Which of 12 crystals that contain arsenic has a band gap of 1.34 eV, within 0.06 eV? I calculated the band gap with HSE06@PBE in GPAW, one candidate at a time. The geometries were relaxed beforehand, using PBE.

For every candidate, the mean atomic mass is already known:

| candidate | structure | mean atomic mass (u) |
|---|---|---|
| Cs2PdAs2 | Cmcm | 104.42 |
| Al2Ga2InSb4As | Cm | 87.02 |
| AlGa3As2P2 | Amm2 | 55.99 |
| Cs4Sb3As2P | Cm | 107.77 |
| Al3Ga3AsP5 | Pmm2 | 43.33 |
| AlGa3As2P2 | Cm | 55.99 |
| Mg4As2BrCl | P2/m | 45.30 |
| Bi4AsBrO4 | C2/m | 105.47 |
| Mg8As4BrCl3 | R-3m | 42.52 |
| Ga5InAs3P3 | P3m1 | 65.09 |
| Al7As6P | Imm2 | 47.81 |
| Na3AsSe4 | P-42_1c | 57.47 |

Earlier results for crystals that contain arsenic show that those with a higher mean atomic mass mostly have a smaller band gap, and I used this to guide my choice. The first candidate is AlGa3As2P2 (Amm2), and its band gap comes out as 1.80 eV. That is too high, so next comes a crystal with a higher mean atomic mass: Al2Ga2InSb4As, with 87.02 u. It gives 0.61 eV. By a straight line through the last two points, the target should lie at a mean atomic mass near 67.98 u. I chose Ga5InAs3P3 (65.09 u) and got 1.20 eV. Fitting a straight line to the last two results suggests a mean atomic mass of about 59.89 u. The nearest remaining candidate, Na3AsSe4 with 57.47 u, gives 1.36 eV. That value is what I was looking for, so the search ends with this crystal.